Among 11 films that contain gallium, we want one whose ionisation energy is 5.954 eV, within 0.070 eV. The ionisation energy is calculated for each candidate in turn, with optB86b-vdW in VASP. Before these calculations, the structures were relaxed with a different method, PBEsol. Here is the band gap of each candidate, taken from earlier calculations:

```
candidate       crystal structure    film  band gap (eV)
Ga2O3(100)                   C2/m  17.9 Å           2.30
GaAgBrN(11-20)                R3m  10.0 Å           0.71
GaInSb2(11-20)                R3m   8.9 Å           0.59
AlGa2N3(11-20)               P3m1   9.5 Å           1.86
LiGaTe2(11-20)                R3m   8.7 Å           1.03
Ga3InN4(010)                   Cm   8.2 Å           1.12
Ga2AsN(11-20)                P3m1   7.1 Å           0.59
Ga2Se3(010)                    Cc  17.5 Å           1.24
GaInAsN(11-20)               P3m1   3.7 Å           1.71
VGaC2(11-20)                  R3m   9.8 Å           0.56
GaN(110)              zinc blende   6.4 Å           1.61
```

Earlier results for films that contain gallium show that a larger band gap mostly goes with a higher ionisation energy. We use that to guide the choice.

Starting with GaInAsN(11-20), we get an ionisation energy of 5.438 eV.

Below target, so on to Ga2O3(100), where the band gap is larger (2.30 eV). It gives 7.209 eV.

From the last two runs, a linear estimate suggests a band gap near 1.88 eV. AlGa2N3(11-20) is closest among the rest at 1.86 eV, and it comes out at 5.904 eV.

This is the crystal we were looking for, so the search stops after three runs.